**On the biaxial strain in its plane at which WMoS4 (single layer) attains a set electron affinity**

Sought: the biaxial strain in its plane at which the electron affinity of WMoS4 (single layer) reaches 4.265 eV, within 0.020 eV. This is answered by calculations with PBE in GPAW 26.7.0. Runs can be performed at the following settings only: -1.5, -0.75, 0, +0.75 and +1.5 %.

A first run at 0 % gives 4.146 eV.

This is too low. With one run, the direction is not yet known, so a second run is made at +0.75 %, giving 4.260 eV.

This is within the tolerance of the target, and the search ends.